Goal: among 13 crystals that contain aluminium, find one whose mean nearest-neighbour distance is 1.9371 Å within 0.0300 Å. Method: PBEsol calculations in VASP 6.6.1, one candidate after another.

The following table shows each candidate with its known mean atomic mass.

| candidate | mean atomic mass (u) |
|---|---|
| AlGa3P3N (Pmm2) | 42.88 |
| AlInP2 (I-42d) | 50.94 |
| Cs2Al2Br3Cl3 (Fmm2) | 66.58 |
| AlGa3Cu4O8 (P-3m1) | 38.65 |
| LuAlB4 (Cmmm) | 40.87 |
| AlGa3Sb2As2 (Cm) | 78.69 |
| Al2GaInSb2P2 (Cm) | 68.00 |
| CaHfAl2O6 (P4/mmm) | 36.85 |
| AlGa3Sb2As2 (Pm) | 78.69 |
| La3Al2CoO9 (P4/mmm) | 44.91 |
| Al2In4Sb5P (P3m1) | 96.08 |
| AlCuAu2 (I-4m2) | 121.12 |
| NaAlH2CO5 (Imma) | 14.40 |

For crystals that contain aluminium, earlier results give a useful rule: when the mean atomic mass is higher, the mean nearest-neighbour distance is mostly larger too. The choice below follows this rule.

Starting with AlGa3Cu4O8, we obtain 1.8786 Å. This is too low, so the next candidate should have a higher mean atomic mass. We take LuAlB4, whose mean atomic mass is 40.87 u. It gives 1.9524 Å. The result lies within the tolerance around the target, which makes this crystal the answer to the search.